Which of the crystals of space group R3m meets a target longitudinal speed of sound

To find a longitudinal speed of sound of 3.88 km/s, within 0.04 km/s, among 10 crystals of space group R3m, we evaluate the candidates one at a time with EAM in LAMMPS. For every candidate, the mean atomic mass is available beforehand and appears in the table below.

```
candidate,mean atomic mass (u)
Al2CuAg,56.3
Fe2NiPt,91.4
Fe2Co2Pt,84.9
Fe2Co2Ni,57.6
Al3Cu3Ag,54.2
AlNiCu3,55.3
Al3CuAg,50.5
Fe2Co2Pd,67.2
Ni4PdPt2,104.5
Cu2AgPt,107.5
```

For crystals of space group R3m, earlier results link a higher mean atomic mass to a lower longitudinal speed of sound in most cases, and the search relies on this link.

1. The first candidate is Fe2Co2Pd, and its longitudinal speed of sound is 4.86 km/s.
2. That is too high, so the next candidate has a higher mean atomic mass: Cu2AgPt, at 107.5 u. It gives 3.89 km/s.

The search ends with Cu2AgPt, whose value of 3.89 km/s meets the target after two runs.